Finding the biaxial strain in the (001) plane that gives NiSi (P2_13) a set density

Goal: a density of 6.281 g/cm³ ± 0.003 g/cm³ for NiSi (P2_13), by varying the biaxial strain in the (001) plane. Calculations: CHGNet 0.3.0, the chgnet package. Only the settings -1.2, 0, +1.2 and +2.4 % are available for runs.

First, at 0 %, the result is 6.273 g/cm³.

So far the value is too low, and stretching a crystal usually lowers its density. This points to −1.2 %, giving 6.280 g/cm³.

This matches 6.281 g/cm³ within the tolerance. The search ends after two runs.